Among 11 crystals that contain molybdenum, a crystal is sought whose transverse speed of sound equals 2.4 km/s, within 0.1 km/s. Each candidate is calculated in turn with PET-OMat-S in UPET 0.3.1. For each candidate, the volume per atom is known from earlier calculations and is given here.

```
candidate           volume per atom (Å³)
NbWMo2Si2C2 (P3m1)                12.940
RuMoN2 (R-3m)                      9.825
Al3Mo3Si2Ge (C2)                  14.661
Nb2CrMo3 (R-3m)                   16.461
WMo6 (Fmmm)                       15.846
Co4Ir2WMo (Amm2)                  12.775
W3Mo5N8 (P-3m1)                   10.176
TiCr2Mo (Heusler)                 13.666
W2MoSi6 (C222)                    13.582
CrMoSb4 (P2)                      23.350
MoC (NiAs type)                   10.496
```

Previous results show a trend within crystals that contain molybdenum: a larger volume per atom mostly goes with a lower transverse speed of sound. The search uses this to choose.

Calculation begins with W2MoSi6, which gives 3.9 km/s. The value is above the target. Moving to a larger volume per atom, the search turns to Nb2CrMo3 (16.461 Å³), which gives 2.2 km/s. A straight line through the last two results places the target at a volume per atom of about 16.122 Å³. Of the remaining candidates, WMo6 comes closest (15.846 Å³), and it gives 3.2 km/s. The search ended without a match. Based on the results gathered and the rule that guided the search, the wanted crystal was expected to have a volume per atom between 15.846 Å³ and 16.461 Å³, yet none of the untried candidates fell within that range. The closest result was that of Nb2CrMo3, at 2.2 km/s.